On the thickness of a film with (11-20) faces required for a prescribed mean nearest-neighbour distance of Be3HgSe2S2 (R3m)

For Be3HgSe2S2 (R3m), the thickness of a film with (11-20) faces is sought that yields a mean nearest-neighbour distance of 2.117 Å, with a tolerance of 0.003 Å. Answers are obtained from PBEsol calculations carried out with VASP. In the present work, only the settings 3.6, 5.5, 7.3 and 9.1 Å were accessible to calculation.

At 5.5 Å, the first result is 2.156 Å.

The value lies above the target. To establish the direction of change, a second run at 3.6 Å is made, giving 2.118 Å.

With this result inside the tolerance, the search is complete after two runs in total.